The lattice parameter a of Zn3SnO4 (P3m1) as a function of the pressure

Which pressure brings the lattice parameter a of Zn3SnO4 (P3m1) to 3.31 Å, within 0.01 Å, was established by successive PET-OMat-S calculations with UPET. Only the settings 0, 2, 4 and 8 GPa can be examined, as the runs are restricted to these values.

A first run at 0 GPa produces 3.33 Å. Because pressure usually shortens the lattice parameters, a result that is too high points to the side of the range where 4 GPa lies, and the run at that setting gave 3.28 Å. Drawing a straight line through the last two points suggests a setting of about 1.6 GPa. The calculation at 2 GPa, the nearest possible value, gives 3.31 Å. This is close enough to the target of 3.31 Å, and the search ended after three runs.